The lattice parameter a of GaCdAsS (R3m) depends on the share of Ga replaced by Al. Target: 4.045 Å, tolerance 0.001 Å. Each run is a PBEsol calculation in the unnamed plane-wave code. The run grid is fixed at 0, 25, 50, 75 and 100 %. Points between these settings cannot be run.

Start at 75 %. Result: 4.042 Å. Below target. We try 25 % to learn which way to move. It gives 4.037 Å.

Wrong direction. We move to the other side, to 100 %. Result: 4.045 Å. This falls within the tolerance, and the search is done.